Among 12 single layers, I looked for one with an ionisation energy of 5.5 eV within 0.1 eV, calculating the ionisation energy with LDA in GPAW for one candidate at a time. The structures used here had been relaxed with r2SCAN+D3(BJ) in advance.

The band gap of every candidate is known from earlier calculations and is given in the following table.

```
candidate   band gap (eV)
BiSbSe3              0.56
TiS3                 0.16
WS2                  1.83
PtO2                 1.61
HfTiSe2S2            0.00
Hf2TiSe3S3           0.16
AlSe                 1.48
ZnPS3                2.07
PtSnSe2S2            1.10
ZrHf2Se2S4           0.80
CdMoTeO6             3.05
Hf2TiS6              0.53
```

I chose candidates using a trend seen in earlier results for single layers: those with a larger band gap mostly also have a higher ionisation energy.

I began with BiSbSe3 and found an ionisation energy of 5.9 eV. The result lies above the target, which calls for a smaller band gap. I took TiS3, at 0.16 eV, and its calculation gave 5.5 eV. The crystal thus meets the criterion, and the search was complete after two runs.